Which of 11 films that contain strontium has an ionisation energy of 3.2 eV? A deviation of up to 0.1 eV is accepted. The ionisation energy is computed with PBEsol in CP2K 2026.2, for one crystal after another. r2SCAN was used for an earlier relaxation of the crystal structures.

For each candidate, the band gap is already known from earlier calculations. The table shows these values.

| candidate | crystal structure | film | band gap (eV) |
|---|---|---|---|
| Sr2PdO3(001) | Immm | 12.7 Å | 0.2 |
| Sr3CrN3(0001) | P6_3/m | 5.2 Å | 0.5 |
| BaSrO2(11-20) | P-6m2 | 7.3 Å | 1.2 |
| SrZrO3(001) | Pnma | 8.6 Å | 3.5 |
| Sr2TaGaO6(100) | I4/m | 8.3 Å | 3.0 |
| SrF2(111) | fluorite | 16.6 Å | 6.5 |
| RbSrCO3F(11-20) | P-6m2 | 13.2 Å | 3.6 |
| Sr3P4(010) | Fdd2 | 4.3 Å | 1.3 |
| SrCaCu2P2(11-20) | P-3m1 | 8.0 Å | 0.7 |
| BaSrCa2Sb2O(100) | I4mm | 9.6 Å | 0.5 |
| Sr2MgWO6(100) | I4/m | 5.5 Å | 2.8 |

In earlier results for films that contain strontium, the band gap and the ionisation energy mostly rise together. Candidates with a larger band gap are therefore expected to have a higher ionisation energy. This guides the choice. The search starts with Sr2MgWO6(100). The result is 4.9 eV. Since the value is too high, the next crystal needs a smaller band gap. BaSrO2(11-20) has a band gap of 1.2 eV. Its calculated value is 2.0 eV. A linear estimate from the last two results points to a band gap of about 1.9 eV. The closest remaining candidate is Sr3P4(010), with 1.3 eV. Its result is 3.3 eV. This crystal is the one that was looked for. The search ends here.